**Finding a suitable ionisation energy among films that contain magnesium**

Which of 9 films that contain magnesium has an ionisation energy of 6.274 eV, within 0.080 eV? The ionisation energy was calculated for one candidate at a time with HSE06 in VASP 6.6.1. All calculations start from structures relaxed with PBEsol.

Earlier calculations provide the band gap for every candidate, as given in the following table.

```
candidate	crystal structure	film	band gap (eV)
Mg3ClF5(110)	–	10 Å, Cl at the surface	4.2
MgZnPI(11-20)	P3m1	6.4 Å	2.5
MgCdTeS(11-20)	R3m	6.5 Å	2.9
MgSn2Br6(10-10)	P-31m	12.3 Å	2.9
MgZnCd2S4(11-20)	P3m1	10.0 Å	3.2
MgZnHgTe3(11-20)	P3m1	6.7 Å	2.3
LiMgAs(100)	P4/nmm	11.8 Å	0.2
MgZnO2(11-20)	P3m1	6.5 Å	3.9
Mg2AsCl(11-20)	R3m	10.9 Å	1.4
```

Within films that contain magnesium, the band gap and the ionisation energy have mostly risen together in earlier results, those with a larger band gap having a higher ionisation energy. The next candidate is chosen accordingly.

A first calculation on Mg3ClF5(110) yields 7.372 eV. The next candidate is MgCdTeS(11-20), selected for its smaller band gap of 2.9 eV, since the previous value was too high. Its result is 6.282 eV. Since the value is within the tolerance, this crystal is identified as the one sought, and no further candidates need to be examined.